Screening crystals that contain strontium by formation energy

Of 15 crystals that contain strontium, we looked for one with a formation energy of −3.0034 eV/atom to within 0.1000 eV/atom, calculating the formation energy with PBEsol in VASP 6.6.1 for one candidate at a time. Values of volume per atom for all candidates were already available from earlier calculations:

<table>
<tr><th>candidate</th><th>structure</th><th>volume per atom (Å³)</th></tr>
<tr><td>BaSrHgP2</td><td>P3m1</td><td>28.276</td></tr>
<tr><td>SrCuN</td><td>P6_3/mmc</td><td>14.817</td></tr>
<tr><td>SrAg4CS</td><td>P-6m2</td><td>20.289</td></tr>
<tr><td>Sr3VO4</td><td>Pm-3m</td><td>15.150</td></tr>
<tr><td>SrCaPd4As4</td><td>C2/m</td><td>18.988</td></tr>
<tr><td>SrTi2SnO6</td><td>Amm2</td><td>12.139</td></tr>
<tr><td>SrSnO3</td><td>P4/mbm</td><td>13.302</td></tr>
<tr><td>Sr2BiSb2P</td><td>Imma</td><td>31.570</td></tr>
<tr><td>SrMgO4</td><td>P2_1/c</td><td>11.900</td></tr>
<tr><td>SrFePbBi</td><td>I4/mmm</td><td>27.123</td></tr>
<tr><td>Sr2LaRuO6</td><td>R-3</td><td>14.532</td></tr>
<tr><td>Sr2ZrSnO6</td><td>P4/mbm</td><td>13.507</td></tr>
<tr><td>NaSr2AuO4</td><td>P4/mmm</td><td>14.591</td></tr>
<tr><td>SrCaSbI</td><td>Pmmm</td><td>34.523</td></tr>
<tr><td>SrSc2HfO6</td><td>P4/mmm</td><td>12.398</td></tr>
</table>

For crystals that contain strontium, a larger volume per atom had mostly come with a higher formation energy in earlier results, so the search followed that trend.

First, Sr2ZrSnO6 was calculated and gave −2.8844 eV/atom.

Since the result was too high, we chose SrSc2HfO6, with a smaller volume per atom of 12.398 Å³. It gave −2.9553 eV/atom.

This crystal was the one sought, which ended the search.